A search was made for the biaxial strain in the (0001) plane that brought the volume per atom of Co2NiRu2Si10 (R3m) to 13.94 Å³, within 0.02 Å³, using calculations with r2SCAN in VASP 6.6.1. The calculations were restricted to 0, +1, +2 and +3 %, and no other settings were available.

Starting at 0 %, the calculation gave a value of 13.50 Å³. The current value was too low, and because stretching a crystal usually gives it more volume, the search turned to the side this implied. At +2 % the result was 13.81 Å³.

Drawing a straight line through the two most recent results gave an estimate of about +2.8 %. At +3 %, the nearest setting available, the value was 13.94 Å³. The run at +3 % gave 13.94 Å³, which met the target of 13.94 Å³, so the search concluded after three runs.